Finding the pressure that gives ScInN2 (P4/mmm) a desired minimum direct gap

For ScInN2 (P4/mmm), the pressure is sought at which its minimum direct gap comes to 2.088 eV, within 0.050 eV, by means of G0W0@LDA calculations performed with ABINIT. Before these calculations were carried out, the crystal structures had been relaxed with a different method, PBEsol. Calculations are available only at 0, 3, 6 and 12 GPa, so the answer can be given only in terms of these settings.

The first run, at 0 GPa, gives 1.693 eV. The opening run used a setting at the limit of the range, and its value turned out to be too low. This left only one side of the range open, so the search moved on to 3 GPa, where the value was 1.843 eV. A linear estimate from the two latest runs gives about 7.9 GPa for the target, and the nearest available setting, 6 GPa, produces 1.984 eV. Continuing in the same direction, since the last step did not go far enough, the next run at 12 GPa gives 2.239 eV. Since the target of 2.088 eV falls between the results at 6 GPa and 12 GPa, two adjacent settings, and neither is within the tolerance, the search concludes without a match. The nearer of the two is 6 GPa, which gave 1.984 eV, and a linear interpolation suggests that the target would be reached near 8.4 GPa.